Matching a target band gap within a set of crystals of space group I-4m2 that contain tellurium

In this protocol the band gap of 8 crystals of space group I-4m2 that contain tellurium is calculated one crystal after the other with LAK in VASP until one of them reaches 2.2 eV within 0.1 eV. The structures used here were not relaxed in the present calculations but had previously been relaxed with PBE. To guide the search, we use the mean atomic mass, which is known for each candidate and is shown below.

\begin{tabular}{lr}
\hline
candidate & mean atomic mass (u) \\
\hline
Hg3Te2S & 148.17 \\
Mg3Te2S & 60.03 \\
MgCd4TeS4 & 72.98 \\
ScGeSbTe4 & 107.11 \\
Cd3Te2S & 104.08 \\
Zn3Te2S & 80.57 \\
GeSb2Te4 & 118.08 \\
Cd5Te2SeS2 & 96.03 \\
\hline
\end{tabular}

Among crystals of space group I-4m2 that contain tellurium, a higher mean atomic mass has in earlier results mostly gone together with a smaller band gap. The search uses this to decide which candidate to try.

The search starts with Hg3Te2S, whose band gap is calculated to be 0.0 eV. Because the last result is too low, we move to Cd5Te2SeS2, whose mean atomic mass of 96.03 u is lower. The calculation yields 1.0 eV. The result is below the target, so we continue with Mg3Te2S, a candidate with a lower mean atomic mass (60.03 u), and obtain 2.9 eV. By a straight line through the last two results, the target lies near a mean atomic mass of 73.29 u. MgCd4TeS4 comes closest among the rest (72.98 u) and gives 1.2 eV. With the target set at 2.2 eV, the computed values and the rule behind the search indicate that the crystal sought should have a mean atomic mass somewhere between 60.03 u and 72.98 u. None of the untried candidates lies in that range, so the search ends after four runs. The result that came nearest was 2.9 eV, obtained for Mg3Te2S.